To find which of 8 crystals of four elements came to a formation energy of -1.447 eV/atom, within 0.070 eV/atom, candidates were calculated singly in SevenNet 0.13.0 with SevenNet-l3i5. Values of volume per atom from earlier calculations were available for all candidates and are given below.

| candidate | structure | volume per atom (Å³) |
|---|---|---|
| KLaIrO4 | I4mm | 14.27 |
| LaNb2AlO8 | C2 | 11.97 |
| MgZnSn2O4 | P3m1 | 15.80 |
| SrCoNiAs2 | I-4m2 | 18.24 |
| YScAlN3 | P3m1 | 11.57 |
| HfTaNbSi3 | I4mm | 17.84 |
| LiAl4Cu3O8 | C2 | 11.72 |
| NaMn2InTe4 | I-42m | 35.14 |

The choice of candidates followed earlier results for crystals of four elements, in which a larger volume per atom mostly came with a higher formation energy.

For the first candidate, SrCoNiAs2, the result was -0.641 eV/atom. Since the value exceeded the target, the next candidate was YScAlN3, with a smaller volume per atom of 11.57 Å³. Its result was -1.484 eV/atom. The crystal therefore met the requirement, and the search stopped here.